### Selecting among crystals of four elements by band gap

This search covers 11 crystals of four elements. The target band gap is 1.27 eV, with a tolerance of 0.10 eV. One candidate at a time is calculated with HSE06@PBE, using GPAW 26.7.0. All structures had already been relaxed with PBE. This is a different method from the one used for the values. The mean atomic mass of all candidates is already available. It is listed below.

| candidate | structure | mean atomic mass (u) |
|---|---|---|
| RbCa2Nb3O10 | P4/mmm | 37.77 |
| La2LuYO6 | P3m1 | 63.77 |
| Lu2YAl3O9 | Cmmm | 44.25 |
| YGaH2O4 | Pm | 28.08 |
| ZnHgC2O6 | R-3 | 38.60 |
| HfGeSn2O8 | Cm | 51.38 |
| Sr6SiGeO2 | Pmma | 65.84 |
| MgCd7Te5Se3 | Cm | 105.38 |
| ZnCd3TeSe3 | R3m | 95.89 |
| MgZn4Cd3Se8 | P3m1 | 78.43 |
| Sb2AsPO10 | C2 | 36.39 |

Earlier results for crystals of four elements help here. In them, mean atomic mass and band gap mostly move in opposite directions. The choice of candidate follows from this.

First, YGaH2O4 is calculated. Its band gap is 4.78 eV. This is above the target. A higher mean atomic mass should help. MgZn4Cd3Se8 has a mean atomic mass of 78.43 u, and its result is 1.74 eV. The value is too high. We therefore choose a crystal with a higher mean atomic mass. That crystal is ZnCd3TeSe3, with 95.89 u. It gives 1.26 eV. The value meets the target of 1.27 eV. The search ends with this crystal.